**How the pressure must be set to reach the wanted lattice parameter c in ReMoS4 (P-6m2)**

Which pressure gives ReMoS4 (P-6m2) a lattice parameter c of 11.8139 Å, within 0.0100 Å? Runs with PBE+D3(BJ) in GPAW settle this. Only 0, 0.5, 1, 1.5 and 2 GPa may be used as settings for the runs.

We start at 2 GPa and obtain 11.7222 Å.

At present the value is too low. It is known that pressure usually shortens the lattice parameters, so the search moves to 1 GPa. This gives 11.8141 Å.

This falls within the tolerance, which ends the search.

By interpolation, the setting for exactly 11.8139 Å is about 1.002 GPa.